This search concerns Cd4TeSe3 (Cm). We want its lattice parameter b to come to 4.339 Å, within 0.006 Å, by choosing the share of Te replaced by S. Each setting is calculated with PBE in VASP. The runs are limited to 0, 33.3, 66.7 and 100 %.

The first run is at 66.7 %. It gives 4.379 Å. The result is above the target. We do not yet know the direction. A second run at 0 % gives 4.462 Å. A straight line through the last two runs reaches the target at about 99 %. The nearest available setting is 100 %. It gives 4.339 Å. The tolerance is met. The search took three runs in total.